## Biaxial strain in the (001) plane as a control parameter for the effective electron mass of LaScO3 (Pnma)

The aim was to identify the biaxial strain in the (001) plane at which LaScO3 (Pnma) has an effective electron mass of 1.15 mₑ, within 0.01 mₑ. To this end, PBE calculations were carried out with SIESTA 5.4.2. The crystal structures had been relaxed beforehand with PBEsol. Only the settings -2, -1, 0, +1 and +2 % could be sampled in the calculations.

The first calculation, performed at -1 %, yielded 1.18 mₑ. A second run at 0 % was made to determine the direction, since the first value was too high. It yielded 1.23 mₑ. The target is reached at about -1.6 % according to a straight line through the last two results. At -2 %, the closest available setting, 1.13 mₑ was found. No setting was found that meets the tolerance. The results for -2 % and -1 %, two neighbouring settings, lie on either side of 1.15 mₑ. With 1.13 mₑ, -2 % comes closest. Interpolating linearly between the two results gives an estimate of about -1.6 %.